# Finding the right biaxial strain in the (100) plane for a chosen in-plane stress in CsAuBr2Cl (Cm)

At which biaxial strain in the (100) plane does the in-plane stress of CsAuBr2Cl (Cm) reach -0.752 GPa, to within 0.060 GPa? Calculations with PBEsol in GPAW can answer that. Here the choice is restricted: a run can be set up at -2, -1, +1 and +2 %, but nowhere else.

The first run, at -1 %, gives -0.338 GPa.

It is well established that more stretching needs more tensile stress. Given that the current value is too high, -2 % is the natural next choice, and it yields -0.751 GPa.

Close enough: the search is complete.